**Screening films that contain aluminium for a set electron affinity**

Among 12 films that contain aluminium, we search for one with an electron affinity of 4.02 eV, within 0.09 eV, calculating each candidate in turn with LDA in SIESTA 5.4.2. Before these calculations, PBE relaxes the crystal structures. From earlier calculations, the band gap of each candidate is known. The values are as follows.

```
candidate          crystal structure    film  band gap (eV)
MgAl2N2(11-20)                  R-3m   4.5 Å            0.3
Sc4AlN5(110)                  I4/mmm   4.5 Å            0.7
Al5As2P3(11-20)                  R3m   5.9 Å            0.3
Al2O3(0001)                     R-3c   6.6 Å            5.0
AlInS3(11-20)                    R3c  12.7 Å            1.3
AlBN2(11-20)                     R3m   5.7 Å            2.7
AlGa2As3(11-20)                 P3m1   4.1 Å            1.7
Al2InSb2As(11-20)               P3m1   6.6 Å            0.3
AlIn2Sb3(100)                  I-4m2   4.6 Å            1.1
InAlN2(11-20)                   P3m1   5.0 Å            0.6
AlIn2N3(100)                  Cmc2_1  10.3 Å            0.8
ScAlO3(11-20)                    R3c   5.1 Å            3.6
```

Earlier data on films that contain aluminium suggest that the band gap and the electron affinity move apart: a larger band gap mostly comes with a smaller electron affinity. The choice of candidates follows this.

AlBN2(11-20) goes first, with an electron affinity of 2.94 eV.

That is too low, so we pick a crystal with a smaller band gap: AlIn2Sb3(100), with 1.1 eV. It gives 3.87 eV.

A linear estimate from the last two results points to a band gap near 0.8 eV. The closest candidate left is AlIn2N3(100), at 0.8 eV, which yields 4.55 eV.

After three runs, the search ends without a match. The results so far and the rule that guides the search put the band gap of the wanted crystal between 0.8 eV and 1.1 eV, yet none of the untried candidates falls in that range. The closest result belongs to AlIn2Sb3(100), at 3.87 eV.